# Which biaxial strain in the (001) plane puts the strain normal to the plane of NiPdSi2 (P2_1/m) where we want it

The question is at which biaxial strain in the (001) plane the strain normal to the plane of NiPdSi2 (P2_1/m) reaches -0.5 %, within 0.1 %. I answered it with PBEsol calculations in VASP. Only the following settings are available for the runs: -1.5, -0.75, +0.75 and +1.5 %.

The first run, at -0.75 %, gives 0.6 %. At this point the result is too high. The physics helps here: a crystal that is stretched in a plane usually gets thinner across it. So +0.75 % is the sensible next step, and it returns -0.5 %. That is within the tolerance, so the search stops here.